Which of 11 crystals that contain selenium has a bulk modulus of 41 GPa, to within 1 GPa? To find out, the bulk modulus is calculated for one candidate at a time with rev-vdW-DF2 in CP2K 2026.2. Here are the candidates alongside their volume per atom, as found in earlier calculations.

| candidate | volume per atom (Å³) |
|---|---|
| Hf3Se5S (P31m) | 24.4 |
| Ge2Sn2TeSe3 (Pm) | 28.2 |
| WSeS (R3m) | 19.4 |
| Ge2SeS (Pm) | 22.7 |
| TiSe2 (CdI2 type) | 21.8 |
| WSeS (P-6m2) | 19.4 |
| HfSnSe4 (P-3m1) | 26.3 |
| Sb2Se3 (R-3m) | 27.8 |
| PtSnSe2S2 (P2/m) | 22.6 |
| K3BaSe2Br (P4/mmm) | 41.0 |
| Zn2SeS (P-4m2) | 21.7 |

The choice is guided by what earlier results show for crystals that contain selenium: those with a larger volume per atom mostly have a lower bulk modulus. Beginning with WSeS (R3m), we obtain a bulk modulus of 57 GPa. That is too high, so the next candidate should have a larger volume per atom: HfSnSe4, with 26.3 Å³. It gives 33 GPa. Joining the last two results with a straight line gives a volume per atom of about 24.0 Å³ for the target, and among the remaining crystals Hf3Se5S (24.4 Å³) lies nearest. Its result is 38 GPa. A straight line through the last two points suggests a volume per atom near 23.3 Å³. Of those left, Ge2SeS (22.7 Å³) comes closest, and yields 41 GPa. That settles it: this is the crystal that meets the target of 41 GPa.